## Pressure as a means of setting the density of FePd2Pt (Heusler)

Using GPAW 26.7.0 at the PBEsol level, we search for the pressure at which the density of FePd2Pt (Heusler) equals 13.49 g/cm³ within 0.02 g/cm³. Runs could be performed exclusively at 0, 2, 4, 6 and 8 GPa, and no intermediate settings were considered.

The search starts at 0 GPa and returns 13.37 g/cm³. The value obtained so far is too low. Since pressure raises the density, the next run used 4 GPa, which gave 13.62 g/cm³. The straight line through the preceding two runs meets the target at roughly 1.9 GPa. At the nearest available setting, 2 GPa, the result is 13.49 g/cm³. This falls within the tolerance, and the search is accordingly concluded.